For Si7Ge (C2/m), we seek the biaxial strain in the (010) plane at which the mean nearest-neighbour distance comes to 2.373 Å within 0.002 Å, using r2SCAN calculations in VASP 6.6.1. Calculations are available only at -1.5, -0.75, 0, +0.75 and +1.5 %, so the answer must be chosen from these settings.

A first calculation at -1.5 % yields 2.333 Å. It is known that stretching a crystal usually moves its atoms apart. The present value is too low, so the search moves to -0.75 % and obtains 2.345 Å. A straight line through the last two runs reaches the target near +1.00 %. The nearest available setting, +0.75 %, gives 2.367 Å. A linear estimate from the last two results puts the target at about +1.16 %, so the run is made at +1.5 %, the closest setting available, and gives 2.374 Å. With 2.374 Å at +1.5 %, the target of 2.373 Å is met after four runs.